For Y2SiGeO7 (Pm), we seek the biaxial strain in the (001) plane that yields a volume per atom of 14.171 Å³ to within 0.040 Å³, by means of MACE-MPA-0 calculations in MACE. The search is restricted to the discrete settings -2, -1, 0, +1 and +2 %.

The search begins at 0 %, where the value is 13.832 Å³.

The present value is too low. Because stretching a crystal usually gives it more volume, the appropriate next setting is +2 %, and this yields 14.191 Å³.

As this matches 14.171 Å³ within the tolerance, the procedure is complete after two runs.